It is to be found which of 16 crystals that contain tantalum reaches a density of states near the Fermi level of 0.24 states/eV per atom to within 0.04 states/eV per atom. For this, MS2 calculations in VASP 6.6.1 are run on one candidate at a time.

Values of volume per atom from earlier calculations are given below for each candidate.

| candidate | volume per atom (Å³) |
|---|---|
| Ta3Rh (Pm-3n) | 16.68 |
| HfTaVN3 (P3m1) | 10.23 |
| Ta3Ir (Pm-3n) | 16.68 |
| TaN (WC type) | 10.69 |
| Ta3Pd (Pm-3n) | 16.92 |
| Ta2RuRe (Heusler) | 15.68 |
| ZrTaSiGe (Pmm2) | 17.12 |
| Ta2C (CdI2 type) | 13.64 |
| TiTa3C4 (Cmmm) | 10.79 |
| Ti2TaCoSi4 (Pmmm) | 13.87 |
| TaNbWC3 (P3m1) | 10.80 |
| ZrTa3C4 (Pm-3m) | 11.39 |
| TaNbW2 (P4/mmm) | 16.51 |
| Ta3Nb5 (Pmmm) | 17.90 |
| TaAlRu2 (Heusler) | 14.37 |
| TaMo2 (P4/mmm) | 16.14 |

In choosing candidates, use is made of earlier results for crystals that contain tantalum, in which a higher density of states near the Fermi level was mostly found where the volume per atom was larger.

A first calculation was made for Ta3Ir, giving 0.42 states/eV per atom. That is too high, so the next candidate should have a smaller volume per atom: Ta2RuRe, with a volume per atom of 15.68 Å³. It gives 0.62 states/eV per atom. The result for Ta2RuRe moved away from the target, against the rule of thumb, so the volume per atom is evidently not all that counts. The search was continued. Since the result was too high, Ta2C was chosen next for its smaller volume per atom of 13.64 Å³. A value of 0.23 states/eV per atom was obtained. With this result, the crystal sought is identified, and the search is stopped.